The target is an elastic constant C11 of 158.70 GPa, within 7.00 GPa, among 11 crystals that contain zirconium. Each candidate's elastic constant C11 is calculated in turn with PBEsol in Quantum ESPRESSO.

For each candidate, the volume per atom is known from previous calculations:

```
candidate         structure  volume per atom (Å³)
ZrGeO4                 R-3m                  10.0
Zr3Au                 Pm-3n                  20.2
ZrOs              CsCl type                  17.1
ZrTiO4             I4_1/amd                  12.2
MgZr2IN3             P4/mmm                  15.2
Zr2CN4                P-3m1                  12.3
ZrZn              CsCl type                  17.8
Zr2NbSi2             P4/mbm                  17.3
BaZrO3     cubic perovskite                  14.7
Zr3MoN4               P-6m2                  11.2
Zr2SN2                P-3m1                  14.2
```

Earlier results for crystals that contain zirconium show that those with a larger volume per atom mostly have a lower elastic constant C11. I used this to choose the candidates.

First candidate: ZrTiO4, giving 332.88 GPa.

Too high. I moved to a larger volume per atom with ZrZn (17.8 Å³), which gives 155.32 GPa.

This is the crystal I was looking for, so the search ends here.